Target: a minimum direct gap of 5.46 eV for NaH (rock salt), within 0.03 eV, set by pressure. Runs use r2SCAN in GPAW. Settings other than 0, 3, 6 and 12 GPa are not available.

At 0 GPa, the first result is 5.26 eV.

With the first run at an extreme setting giving too low a value, the search can continue on one side only. It continues with 3 GPa, which gives 5.48 eV.

The result is within the tolerance, so the search stops here, after two runs.